To find the share of W replaced by Nb at which the density of states near the Fermi level of Ta3W5 (Pmmm) comes to 0.574 states/eV per atom, give or take 0.040 states/eV per atom, I did a series of r2SCAN runs in GPAW 26.7.0. Runs are possible at 0, 20, 60, 80 and 100 % and at no other settings.

Starting at 100 %, I get 1.355 states/eV per atom. Since the starting setting was already an extreme one and the result was too high, I could only move in one direction. The next run, with 80 %, gives 1.217 states/eV per atom. Right direction, not far enough yet. Next is 20 %, giving 0.714 states/eV per atom. The linear estimate from the last two points is about 3 %. I ran the closest available setting, 0 %, and got 0.558 states/eV per atom. This meets the target of 0.574 states/eV per atom within the tolerance, and I stopped after four runs.